The aim was a minimum direct gap of 3.445 eV for YVO4 (I4_1/amd), to within 0.009 eV, by adjusting the biaxial strain in the (100) plane. The calculations used SCAN+rVV10 in VASP 6.6.1. Before these calculations, the structures were relaxed with a different method, HSE06. It should be said that the calculations are restricted to -2, -1, 0, +1 and +2 %.

At 0 %, the calculation gives 3.384 eV. That is too low, and a single run does not show which way to go, so the next run was at -1 %. It gave 3.422 eV. Linearly, the target would be reached at about -1.6 %. The nearest setting available is -2 %, and it yields 3.465 eV. Neither -2 % nor -1 % gives a result within the tolerance, although the target of 3.445 eV lies between their results and the two are neighbouring settings. The search therefore ends with no match. The better of the two is -2 %, at 3.465 eV, and a straight line between the results would meet the target near -1.5 %.